At what biaxial strain in its plane does the electron affinity of PbO (single layer) come to 2.02 eV, within 0.01 eV? To answer this, we ran calculations with PBE in GPAW 26.7.0 at a sequence of settings. Only the settings -0.5, 0, +0.5 and +1 % were available for runs, and no values between them have been computed.

A first run at +1 % yielded 2.10 eV. Since the first result was too high and had come from a setting at the edge of the range, every remaining candidate lay on a single side of it. The search moved to 0 %, and this run gave 2.04 eV. From a linear estimate based on the last two runs we expected the target at about -0.33 %, so we ran at -0.5 %, the closest setting available, and obtained 2.02 eV. This lies within the tolerance, so the search ended here after three runs.